Question: what biaxial strain in the (001) plane gives CoSi (P2_13) a volume per atom of 11.225 Å³, within 0.020 Å³? The runs below use MACE-MPA-0 as implemented in MACE. Available settings: 0, +1.2, +2.4 and +3.6 %. Calculations at other settings are not possible.

Run one, at 0 %: 10.738 Å³. My current result is too low, and stretching a crystal usually gives it more volume. I therefore chose +2.4 % and obtained 11.061 Å³. Drawing a straight line through the last two results puts the target near +3.6 %. At +3.6 %, the nearest setting, I obtain 11.231 Å³. This meets the target within the tolerance, which ends the search after three runs.

For reference, I give the full list of runs in the order in which they were carried out.

| strain (%) | volume per atom (Å³) |
|---|---|
| 0 | 10.738 |
| 2.4 | 11.061 |
| 3.6 | 11.231 |